Candidates from crystals of space group I-42d for a required band gap

Aim: among 10 crystals of space group I-42d, find one with a band gap of 3.645 eV (tolerance 0.100 eV). Each candidate is calculated in turn with PBE, using CP2K. Structures were relaxed beforehand with PBEsol. Each candidate's mean atomic mass, known beforehand, is listed below.

| candidate | mean atomic mass (u) |
|---|---|
| MgSiN2 | 20 |
| GaAlP2 | 40 |
| InCuSe2 | 84 |
| LiBO2 | 12 |
| GaAgTe2 | 108 |
| MgCdTe2 | 98 |
| LiAgF2 | 38 |
| In2SbAs | 107 |
| CuBS2 | 35 |
| GeSe2 | 77 |

Within crystals of space group I-42d, earlier results suggest that a higher mean atomic mass mostly means a smaller band gap. Candidates picked with that in mind. Run 1: InCuSe2, with a band gap of 0.000 eV. Going to a lower mean atomic mass because the value is too low: MgSiN2, mean atomic mass 20 u, result 3.651 eV. Match found: this is the crystal that was looked for. Search closed.